# Finding a crystal among crystals of four elements that has the wanted Debye temperature

We looked for a crystal with a Debye temperature of 455.75 K, give or take 10.00 K, among 12 crystals of four elements. Candidates were calculated one by one with PBEsol in VASP.

Earlier calculations have already provided the mean nearest-neighbour distance for all candidates. They are:

\begin{tabular}{lrr}
\hline
candidate & structure & mean nearest-neighbour distance (Å) \\
\hline
Zn4TeSe2S & I-42m & 2.40 \\
ZnIn2SnO6 & R3 & 2.06 \\
ZrGe2SnO8 & C222 & 1.93 \\
TiMoN2O2 & C2/m & 1.85 \\
Ca6SiSnO2 & Fm-3m & 2.56 \\
LaVBN & P4/nmm & 1.96 \\
Al3NiCuRu & P3m1 & 2.51 \\
Cd4TeSeS2 & Pmm2 & 2.59 \\
Al2Ga2AsP3 & Amm2 & 2.37 \\
Ba2ZrNbO6 & Fm-3m & 2.21 \\
Ga2InAsP2 & P3m1 & 2.41 \\
NiPtSiGe & Pmm2 & 2.36 \\
\hline
\end{tabular}

In earlier results for crystals of four elements, the ones with a larger mean nearest-neighbour distance have mostly had a lower Debye temperature. We use this to pick the next candidate.

A first calculation for Zn4TeSe2S gives a Debye temperature of 273.23 K.

The result is below the target, so the next candidate should have a smaller mean nearest-neighbour distance. LaVBN, with 1.96 Å, comes out at 449.09 K.

That matches the target of 455.75 K, so the search ends here.